**Thickness of a film with (0001) faces needed to reach a target minimum direct gap in SiO2 (P3_221)**

At which thickness of a film with (0001) faces does the minimum direct gap of SiO2 (P3_221) reach 4.55 eV, within 0.01 eV? This is answered here by calculations with r2SCAN in the unnamed code. Calculations are available only at the following settings: 7.3, 9.1, 10.9 and 12.7 Å.

The search starts at 12.7 Å, and the value there is 4.58 eV. The search began at one boundary of the settings, where the value proved too high. Moving to the only side left, it tries 9.1 Å and finds 4.51 eV. The target lies between the results at 9.1 Å and 12.7 Å, so the next run is at 10.9 Å, between the two. It gives 4.55 eV. That result is close enough to the target of 4.55 eV, and no further runs are needed.